For SnSb2Te4 (C2/m), the share of Te replaced by Se is sought at which the volume per atom equals 32.4 Å³ to within 0.2 Å³. The runs were made in VASP with r2SCAN+rVV10. Calculations can be carried out only at the following settings: 0, 8.3, 41.7 and 75 %.

A first run was made at 75 %, giving 28.7 Å³.

As the value from the first run, made at the edge of the available settings, was too low, only settings on one side are left to be considered. The run with 8.3 % gives 32.3 Å³.

This agrees with the target of 32.4 Å³ within the tolerance. The search is therefore completed, after two runs.